This study identifies, by calculation, the biaxial strain in the (100) plane required for the volume per atom of Sc2AlInN4 (I-4m2) to equal 11.19 Å³ within 0.02 Å³. All runs use PBEsol as implemented in VASP 6.6.1. The search is restricted to the discrete settings -0.8, 0, +0.8 and +1.6 %.

The search begins at 0 %, where the value is 10.96 Å³.

The present value is too low. Because stretching a crystal usually gives it more volume, the appropriate next setting is +0.8 %, and this yields 11.07 Å³.

From a linear estimate through the last two points, the target should lie at roughly +1.67 %. At +1.6 %, the closest available setting, we obtain 11.18 Å³.

The result agrees with 11.19 Å³ to within the tolerance, so the search ends here, after three runs in total.